**Finding the strain along [100] under uniaxial stress at which TiTa2NbC4 (C2/m) reaches a target volume per atom**

At which strain along [100] under uniaxial stress the volume per atom of TiTa2NbC4 (C2/m) comes to 10.851 Å³, within 0.008 Å³, is settled here by calculations with PBEsol in SIESTA 5.4.2. Within this work, runs are possible at -1, 0, +1 and +2 % and at no other settings.

Starting at +2 %, the calculation gives 10.903 Å³. It is known that stretching a crystal usually gives it more volume. With the present value too high, the next run therefore uses 0 %, which yields 10.790 Å³. Linear estimation from the last two runs gives about +1.1 %. Of the available settings, +1 % lies nearest, and it yields 10.846 Å³. Since this result is close enough to the target of 10.851 Å³, the search ends.